Log: density of Ni3Sn2Bi2 (C2/m) as a function of biaxial strain in the (001) plane

I want to find the biaxial strain in the (001) plane at which the density of Ni3Sn2Bi2 (C2/m) reaches 10.79 g/cm³, within 0.02 g/cm³, using LDA calculations in SIESTA 5.4.2. I can only run the calculations at -1.5, -0.75, 0, +0.75 and +1.5 %.

I started at 0 % and got 10.72 g/cm³. Result is too low. From physics, stretching a crystal usually lowers its density. Next I ran -1.5 %, and it gave 10.87 g/cm³. A straight line through the last two runs reaches the target at about -0.70 %. The nearest setting available is -0.75 %, which gives 10.79 g/cm³. This is within tolerance, so the search ends after three runs.